The task is to find the pressure at which Sr2NbBiO6 (P4/mmm) has a density of 6.60 g/cm³, within 0.04 g/cm³. Calculations with PBE in Quantum ESPRESSO provide the answer. Only the settings 0, 5, 10 and 20 GPa are available for runs.

The first run, at 0 GPa, gives 6.11 g/cm³. The current value is too low. From physics we know that pressure raises the density, so 10 GPa is the sensible next choice. It yields 6.58 g/cm³. With this result the search is complete.